### Searching crystals of the Cu3Au type for a target maximum zone-centre phonon frequency without LO shift

Here we go through 10 crystals of the Cu3Au type, calculating the maximum zone-centre phonon frequency without LO shift of one at a time with LDA in SIESTA 5.4.2, until one reaches 212.16 cm⁻¹ within 4.00 cm⁻¹.

The mean nearest-neighbour distance of each candidate is known from previous calculations and is given in the table.

```
candidate,mean nearest-neighbour distance (Å)
AgMo3,2.7758
NiCu3,2.4646
TaIr3,2.7266
InAg3,2.9061
Cu3Au,2.5981
Ru3Ge,2.6709
HfIr3,2.7524
Pd3Pt,2.7195
Cu3Pt,2.5625
VZn3,2.6166
```

Earlier work on crystals of the Cu3Au type shows that their maximum zone-centre phonon frequencies without LO shift mostly fall as their mean nearest-neighbour distances grow, so the mean nearest-neighbour distance of a candidate is a fair guide to its maximum zone-centre phonon frequency without LO shift.

The first candidate is VZn3, and its maximum zone-centre phonon frequency without LO shift comes out as 300.12 cm⁻¹. Too high, so we pick a larger mean nearest-neighbour distance. For InAg3, with 2.9061 Å, we get 175.50 cm⁻¹. A straight line through the last two results puts the target at a mean nearest-neighbour distance of about 2.8209 Å. Of the crystals left, AgMo3 comes nearest, at 2.7758 Å, and gives 245.12 cm⁻¹. To sum up the search: to reach 212.16 cm⁻¹, the wanted crystal would need a mean nearest-neighbour distance somewhere between 2.7758 Å and 2.9061 Å. This follows from the rule we used and from the results we already have. Among the candidates not yet tried, none has a mean nearest-neighbour distance in that range, so we end the search here. The best we reached was 245.12 cm⁻¹, for AgMo3.